The target is an effective hole mass of 0.399 mₑ, within 0.060 mₑ, among 13 crystals that contain magnesium. Each candidate's effective hole mass is calculated in turn with PBE in SIESTA. These values rest on structures relaxed with PBEsol.

Previous calculations provide the band gap for all candidates, as follows:

\begin{tabular}{lr}
\hline
candidate & band gap (eV) \\
\hline
MgTa2O6 (P4\_2/mnm) & 2.854 \\
MgZnGe2O4 (P3m1) & 0.761 \\
MgZnHgTe3 (P3m1) & 0.718 \\
MgZn5O6 (R3) & 1.361 \\
Mg2ZnCdO4 (P4mm) & 0.741 \\
MgZn2CdO4 (Pm) & 0.942 \\
MgZnSn2O6 (R3) & 2.049 \\
MgGa2O4 (spinel) & 3.336 \\
MgZn5O6 (P3m1) & 1.230 \\
MgZr2PbO6 (Pmm2) & 2.817 \\
MgZn2CdS4 (P3m1) & 2.110 \\
Mg2Be4P3N (Cm) & 0.556 \\
Mg3As2 (Pn-3m) & 0.631 \\
\hline
\end{tabular}

Earlier results for crystals that contain magnesium show that those with a larger band gap mostly have a larger effective hole mass. I used this to choose the candidates.

First candidate: MgZr2PbO6, giving 1.624 mₑ. The value is too high, so a smaller band gap is needed. MgZn2CdO4, at 0.942 eV, gives 0.607 mₑ. A linear estimate through the last two results puts the band gap at about 0.559 eV. The nearest remaining crystal, Mg2Be4P3N at 0.556 eV, gives 0.380 mₑ. So this crystal is the one that was wanted, and no further candidates need to be checked.